Goal: find the biaxial strain in the (001) plane at which the mean nearest-neighbour distance of Mg10GaTl (C2) reaches 3.058 Å, within 0.004 Å. Calculations with LAK in VASP. The grid of settings is fixed at -4.5, -3, -1.5 and 0 %, so every run has to use one of these.

The first calculation, at 0 %, returns 3.070 Å. Current result: too high. Because stretching a crystal usually moves its atoms apart, -1.5 % is the setting to try next. The run gives 3.059 Å. This result is close enough to 3.058 Å, and the search ends.